This search looks for the pressure that gives AgBr (rock salt) a density of 6.61 g/cm³, within 0.02 g/cm³. Each run is a calculation with GFN1-xTB in tblite. The calculations could be run only at 0, 1, 2 and 4 GPa.

We start at 0 GPa. The result is 6.20 g/cm³.

So far the value is too low. Physics tells us that pressure raises the density. That points the search toward 2 GPa. The run there gives 6.42 g/cm³.

The last two runs define a straight line. It hits the target at roughly 3.7 GPa. At 4 GPa, the nearest setting, the value is 6.61 g/cm³.

This meets the target closely enough, and the search ends.

The runs are gathered in the table that follows. Their order matches the order in which they were made.

| pressure (GPa) | density (g/cm³) |
|---|---|
| 0 | 6.20 |
| 2 | 6.42 |
| 4 | 6.61 |